# Screening of crystals that contain erbium for a set formation energy

Here, 10 crystals that contain erbium are candidates, and the task is to find one whose formation energy is -2.8656 eV/atom, within 0.1000 eV/atom. Formation energy is calculated for each in turn with PBE in the unnamed plane-wave code. Each candidate's mean atomic mass is known beforehand and shown in the table below.

```
candidate         mean atomic mass (u)
ErLu (WC type)                  171.12
ErAgSO (I-4m2)                   80.80
DyEr (WC type)                  164.88
LaErAsP (R3m)                   103.02
ErY (WC type)                   128.08
ErVO4 (I4_1/amd)                 47.03
LaErO3 (P3m1)                    70.83
GdErV2O8 (I-4m2)                 46.20
ErGa5Co (P4/mmm)                 82.12
ErTlTeSe (R3m)                  144.55
```

The choice is guided by earlier results for crystals that contain erbium: those with a higher mean atomic mass mostly have a higher formation energy.

ErAgSO is the first candidate. Its formation energy is -1.4334 eV/atom. Since the result is too high, GdErV2O8 is chosen for its lower mean atomic mass (46.20 u). It gives -2.9442 eV/atom. With the target of -2.8656 eV/atom met within the tolerance, this crystal is the one that was looked for.